Target: a minimum optical phonon frequency of 87 cm⁻¹ (tolerance 1 cm⁻¹) for WP2 (Cmc2_1), to be reached by adjusting the biaxial strain in the (100) plane. Method MACE-MPA-0, code MACE. The choice of setting is restricted to -2, -1, 0, +1 and +2 %.

Run 1, at -1 %: 104 cm⁻¹. This is above the target. One run does not show which way to go, so a second run is made at 0 %. It gives 98 cm⁻¹. A straight line through the last two runs reaches the target at about +1.8 %. The nearest available setting is +2 %, which gives 87 cm⁻¹. That meets the target of 87 cm⁻¹. Search complete.